The question is which of 12 films that contain cobalt reaches a density of states near the Fermi level of 1.46 states/eV per atom, within 0.04 states/eV per atom. We answer it by calculating one candidate after the other with PBEsol in the unnamed code.

Earlier calculations give the following values of mean nearest-neighbour distance for the candidates.

```
candidate,crystal structure,film,mean nearest-neighbour distance (Å)
CoSi2(111),fluorite,15.3 Å,2.29
CoRuSiGe(100),P2_1,9.2 Å,2.32
CoPtRh2(001),–,"8 Å, Pt at the surface",2.51
ThGa4Co(110),Cmcm,11.9 Å,2.52
TaAlCo2(110),Heusler,4.2 Å,2.40
Ba2CoAg2Se2O2(100),I4/mmm,4.0 Å,2.34
Co2W2SeC(100),Pmn2_1,3.8 Å,2.04
Co2NiSi6(11-20),P-3m1,5.6 Å,2.28
Co2PdSi6(10-10),P-3m1,6.5 Å,2.28
CoRh(001),C2/m,3.9 Å,2.45
CoPt3(111),–,"11 Å, Co at the surface",2.66
CaCo2Si2(100),I4/mmm,9.6 Å,2.37
```

Earlier results for films that contain cobalt show that those with a larger mean nearest-neighbour distance mostly have a higher density of states near the Fermi level. We use this to guide the choice.

First we calculate TaAlCo2(110) and find 1.11 states/eV per atom. The result is below the target. We therefore try ThGa4Co(110), with a larger mean nearest-neighbour distance of 2.52 Å, and obtain 0.50 states/eV per atom. Here the rule of thumb fails: the result for ThGa4Co(110) moved away from the target. The mean nearest-neighbour distance alone does not fix the outcome, and we keep searching. Since we are below the target, we choose a crystal with a larger mean nearest-neighbour distance. CoPt3(111), at 2.66 Å, gives 1.46 states/eV per atom. This value is within the tolerance, so this crystal is the one we wanted.